The target is an electron affinity of 2.952 eV for Si (diamond), with a tolerance of 0.040 eV. We vary the thickness of a hydrogen-capped film with (110) faces and compute each setting with revTPSS in VASP. The crystal structures stem from an earlier relaxation with PBEsol. Runs are possible only at 3.8, 5.8, 7.7 and 9.6 Å, and the search therefore stays within this set.

We start at 9.6 Å and obtain 3.750 eV. The first run uses the outermost setting and returns a value that is too high, so every remaining candidate lies on one side of it. The next run uses 7.7 Å and gives 3.634 eV. Not far enough yet. The next run goes on to 5.8 Å and returns 3.431 eV. We keep the direction and extend it to 3.8 Å. The result is 2.966 eV. The result meets the target of 2.952 eV within the tolerance, so the search stops here.

Below we list the runs described so far, one row per run, in order of execution.

```
thickness (Å),electron affinity (eV)
9.6,3.750
7.7,3.634
5.8,3.431
3.8,2.966
```